### Reaching a set Fermi velocity in ZnCoO2 (P3m1) by adjusting the biaxial strain in the (0001) plane

At which biaxial strain in the (0001) plane does the Fermi velocity of ZnCoO2 (P3m1) come to 1.030 ×10⁵ m/s, within 0.005 ×10⁵ m/s? Calculations with PBE in Quantum ESPRESSO answer this. No values are stored for settings other than -0.75, 0, +0.75 and +1.5 %.

The first run, at 0 %, gives 0.996 ×10⁵ m/s.

Too low so far. A single point cannot tell which way the value moves, so another run is made at +0.75 %, giving 1.030 ×10⁵ m/s.

This is within the tolerance, so the search ends here.